# Looking through crystals of four elements for the right minimum direct gap

The aim here is to find, among 13 crystals of four elements, one with a minimum direct gap of 4.3 eV to within 0.1 eV. Each candidate gets its own HSE06 calculation in VASP, one after the other. For the geometry, we relied on structures relaxed earlier with PBEsol. Below is the mean atomic mass for every candidate, known before the search starts.

```
candidate	mean atomic mass (u)
CsRbPb2I6 (P4/mmm)	139.4
MgZnCd2S4 (P3m1)	55.3
CsLiSnN2 (P-4m2)	57.3
Ba2CeZrO6 (P4/mmm)	60.2
Ca2Hf2S3O3 (Fmm2)	58.1
CsPbI2Cl (Pmmm)	125.9
CuAuRe2O8 (I-4)	63.4
Y2GaInO6 (P-3m1)	45.8
In2AgAuS4 (P222_1)	82.8
AlIn2Sb2As (I-4m2)	95.8
Y3Sc2GaN6 (P3m1)	42.5
MgAlGaO4 (R3m)	26.4
CsLiNiF6 (F-43m)	34.7
```

For crystals of four elements, past results suggest that a smaller minimum direct gap usually comes with a higher mean atomic mass. We pick candidates with that in mind. Our first calculation, for MgZnCd2S4, gives 2.7 eV. The result is below the target, so the next pick has a lower mean atomic mass. That is MgAlGaO4, with 26.4 u, and it gives 4.7 eV. A linear estimate from the last two results points to a mean atomic mass near 32.2 u. The nearest remaining candidate is CsLiNiF6 (34.7 u), which gives 4.2 eV. That matches the target of 4.3 eV, so this crystal is our answer and the search is done.